The task is to find, among 10 crystals of space group P3m1 that contain germanium, one with a minimum direct gap of 0.93 eV, within 0.10 eV. Candidates are calculated one by one with LAK in VASP 6.6.1. Earlier calculations give the mean nearest-neighbour distance for each candidate. The values are listed below.

| candidate | mean nearest-neighbour distance (Å) |
|---|---|
| SiGe5 | 2.47 |
| Si5Ge3 | 2.40 |
| Si3Ge2Sn | 2.46 |
| SiGe7 | 2.48 |
| Si2GeC3 | 1.82 |
| Si3Ge | 2.38 |
| GeC | 2.00 |
| Si3GeC4 | 1.90 |
| Si2Ge | 2.39 |
| MgGeN2 | 1.89 |

Earlier results for crystals of space group P3m1 that contain germanium show that a larger mean nearest-neighbour distance mostly goes with a smaller minimum direct gap. This guides the choice among these candidates.

1. We start with Si3GeC4, which gives 4.17 eV.
2. Since the result is too high, the next choice is SiGe7, with a larger mean nearest-neighbour distance of 2.48 Å. The calculation gives 0.49 eV.
3. A straight line through the last two results puts the target at a mean nearest-neighbour distance of about 2.41 Å. Of the remaining candidates, Si5Ge3 comes nearest, at 2.40 Å. It gives 0.95 eV.

This crystal meets the target. No further candidates are needed.